**Searching among crystals that contain indium for a chosen band gap**

Using VASP with HSE06, we calculate the band gap of 11 crystals that contain indium one at a time, until one reaches 1.775 eV within 0.200 eV. All structures had first been relaxed with r2SCAN, and the calculations were then done on those structures. Below, the candidates are listed with their mean atomic mass, which we know beforehand.

| candidate | structure | mean atomic mass (u) |
|---|---|---|
| AlGaInSbAs2 | C2 | 80.5 |
| ZnInBiTe | R3m | 129.2 |
| Sc2Al3InN6 | P-3m1 | 30.8 |
| ScInCu2O4 | C2/m | 43.9 |
| AlIn4Sb5 | Cm | 109.5 |
| In2Ge2O7 | C2/m | 44.3 |
| In2TeS | P4/mmm | 97.3 |
| Al4InSb4P | I-4 | 74.1 |
| ScTa2InO8 | P2 | 54.1 |
| GaInAs2 | R-3m | 83.6 |
| ScGa2In3N6 | C2 | 51.1 |

Among crystals that contain indium, a higher mean atomic mass has mostly gone together with a smaller band gap in earlier results. This helps us decide which candidate to try next.

The calculation for ScInCu2O4 comes first and gives 2.548 eV.

This is too high, so we turn to a crystal with a higher mean atomic mass: ScTa2InO8, whose mean atomic mass is 54.1 u. It gives 5.269 eV.

Against our rule of thumb, ScTa2InO8 takes us away from the target. Other factors besides the mean atomic mass must matter, and we proceed with the search. We are above the target, and a crystal with a higher mean atomic mass comes next: ZnInBiTe, at 129.2 u. Its result is 0.000 eV.

From a linear estimate based on the last two runs, the target should lie at a mean atomic mass near 103.9 u. The closest candidate left is AlIn4Sb5, with 109.5 u. Its result is 0.603 eV.

A linear estimate gives a mean atomic mass of about 71.2 u. Among the remaining candidates, Al4InSb4P comes closest at 74.1 u. It gives 1.783 eV.

With this, the target of 1.775 eV is met, and the search among the crystals ends.